Searching crystals of space group P-31c that contain fluorine for a chosen formation energy

Calculations with PBE+U in VASP 6.6.1 search 12 crystals of space group P-31c that contain fluorine for a formation energy of -2.847 eV/atom, within 0.030 eV/atom, one candidate at a time. The table below lists the mean atomic mass of each candidate, which is already known.

| candidate | mean atomic mass (u) |
|---|---|
| SrVAgF6 | 40 |
| AlTlNiF6 | 45 |
| LiVHgF6 | 41 |
| CaMnCuF6 | 30 |
| SrLiCrF6 | 29 |
| NaMgVF6 | 24 |
| NaCaNiF6 | 26 |
| NaSrNiF6 | 31 |
| FeAgPtF6 | 53 |
| LiVPdF6 | 31 |
| LiFePbF6 | 43 |
| NaMgNiF6 | 24 |

Earlier results for crystals of space group P-31c that contain fluorine show that those with a higher mean atomic mass mostly have a higher formation energy, and this guides the choice of the next candidate.

1. The search starts with NaMgVF6, whose formation energy comes out at -3.371 eV/atom.
2. Too low, so we pick a crystal with a higher mean atomic mass. The choice is NaSrNiF6, at 31 u, which gives -2.970 eV/atom.
3. The result falls short of the target. We turn to a crystal with a higher mean atomic mass, SrVAgF6 with 40 u, and obtain -3.120 eV/atom.
4. The calculation for SrVAgF6 departs from the target instead of approaching it. Other factors besides the mean atomic mass clearly play a part, and the search proceeds. Since the value is too low, the search moves to AlTlNiF6, whose mean atomic mass is higher at 45 u. Its result is -2.814 eV/atom.
5. From the last two results, a linear estimate places the target at a mean atomic mass of about 44 u. We choose LiFePbF6, whose mean atomic mass of 43 u is nearest, and obtain -2.826 eV/atom.

This meets the target of -2.847 eV/atom, so this crystal is the one sought.